With r2SCANh in VASP, 8 crystals that contain lead are calculated one at a time until a minimum direct gap within 0.1 eV of 1.6 eV is found. The crystal structures had been relaxed beforehand with PBE.

The candidates with their known mean atomic mass are as follows.

```
candidate	mean atomic mass (u)
Sc2PbS4 (Pnma)	60.76
HfTiPb2O6 (Pmm2)	73.68
Sc2PbTe4 (Pnma)	115.36
Sr2TiPbO6 (I4/m)	52.63
Pb2TeSe (P3m1)	155.24
Sc2PbSe4 (Pnma)	87.57
La2TiPbO6 (R-3)	62.89
ScTaPb2O6 (Pmm2)	73.63
```

Among crystals that contain lead, earlier calculations indicate that a higher mean atomic mass usually goes with a smaller minimum direct gap, and the search is guided accordingly.

Candidate 1: La2TiPbO6. Result: 3.2 eV. Above target. Next: Sc2PbTe4, higher mean atomic mass (115.36 u). Result: 1.6 eV. The crystal sought has thus been found, and the search is complete.